This entry seeks a crystal with a longitudinal speed of sound of 6.665 km/s, within 0.100 km/s, among 13 crystals that contain molybdenum. Each candidate is calculated in turn with MACE-MPA-0, using MACE.

Values of the volume per atom from earlier calculations are given for each candidate in the table below.

| candidate | volume per atom (Å³) |
|---|---|
| HfTiMoN3 (I4mm) | 10.72 |
| TaCrMo2N4 (P-6m2) | 9.95 |
| WMo2Si6 (C222) | 13.44 |
| TaMoO4 (Cmmm) | 12.46 |
| TiCr3Mo4N8 (P3m1) | 9.43 |
| Ta2WMoSi8 (C222) | 13.87 |
| Ta2NbCo12Mo (Imm2) | 12.05 |
| Ta4WMo5 (P4/mmm) | 16.66 |
| Ti2Co7Mo4 (R3m) | 12.74 |
| RuMo3 (Fm-3m) | 15.19 |
| Zr2HfMoC2N2 (Pm) | 12.33 |
| RuMoSi4 (Cmme) | 13.12 |
| CoRuMo2 (P4/mmm) | 13.99 |

Among crystals that contain molybdenum, a larger volume per atom has mostly gone with a lower longitudinal speed of sound in earlier results, and the choice is guided by this.

1. The first candidate is Ta2NbCo12Mo, with a longitudinal speed of sound of 5.817 km/s.
2. The result falls short of the target. The next candidate is therefore TaCrMo2N4, whose volume per atom is smaller at 9.95 Å³, and it yields 7.609 km/s.
3. A linear estimate from the last two results places the target near a volume per atom of 11.06 Å³. The closest remaining candidate is HfTiMoN3, at 10.72 Å³, which yields 6.677 km/s.

This crystal meets the target within the tolerance and is the one sought, found after three runs.